In this exercise we ask at which number of layers the minimum direct gap of AlHO2 (Cmc2_1) reaches 4.10 eV, within 0.01 eV. We answer the question with rev-vdW-DF2 calculations in VASP 6.6.1. For this task, the runs have been set up at 1, 2, 3 and 5 layers and at no other settings.

A first run at 1 layer gives a value of 3.93 eV. Run one took an extreme setting and fell short. Settings on one side are all that is left. Trying 2 layers gives 4.09 eV. At 2 layers the result of 4.09 eV lies within the tolerance, and after two runs the search is complete.